Which of 10 crystals of space group R32 that contain oxygen has a band gap of 2.6 eV, within 0.2 eV? Candidates are calculated one by one with revTPSS in VASP. Structures come from an earlier relaxation with PBEsol.

The mean atomic mass is already known for every candidate:

```
candidate	mean atomic mass (u)
LaFe3B4O12	27.1
KLiBi2O6	56.0
HfFe2PbO6	59.3
AlGaO3	28.9
Al3GaO6	24.7
BaHfFe2O6	52.4
ScAlO3	24.0
CaHfFe2O6	42.6
AlInO3	38.0
LaRu2BiO6	64.6
```

In earlier results on crystals of space group R32 that contain oxygen, mean atomic masses and band gaps mostly move in opposite directions: a higher mean atomic mass, a smaller band gap. That guides the choice. The first candidate is KLiBi2O6. Its band gap comes out as 0.3 eV. The last result is below the target, so the search moves to a lower mean atomic mass. AlInO3, with 38.0 u, gives 2.6 eV. With this result, the crystal sought is identified.